**Which of the crystals of space group R-3 has the required band gap?**

Which of 10 crystals of space group R-3 has a band gap of 2.62 eV, to within 0.10 eV? The band gap is calculated with r2SCAN in VASP, one candidate at a time. For each candidate the formation energy has been calculated before, and the values are listed in the table.

\begin{tabular}{lr}
\hline
candidate & formation energy (eV/atom) \\
\hline
BiSbO3 & -1.2936 \\
BaBiO3 & -2.0331 \\
Li2MoGeSe6 & -0.4391 \\
BaZrB2O6 & -3.2064 \\
CoPtCl6 & -0.6960 \\
ZrNiO3 & -2.6305 \\
Ba2BiSbO6 & -2.2940 \\
Sc2AlRuO6 & -2.9130 \\
LaFe2BiO6 & -1.9509 \\
PdPt3Se8 & -0.2243 \\
\hline
\end{tabular}

We are guided by earlier results for crystals of space group R-3: within this group, a higher formation energy mostly goes with a smaller band gap.

Starting with Li2MoGeSe6, the calculation gives 0.00 eV. That is too low, so we turn to a crystal with a lower formation energy: Ba2BiSbO6, whose formation energy is -2.2940 eV/atom. It gives 2.30 eV. A straight line through the last two results puts the target at a formation energy of about -2.5521 eV/atom. Of the candidates left, ZrNiO3 (-2.6305 eV/atom) comes nearest, and it gives 2.60 eV. That matches the target of 2.62 eV, so this crystal is the one sought.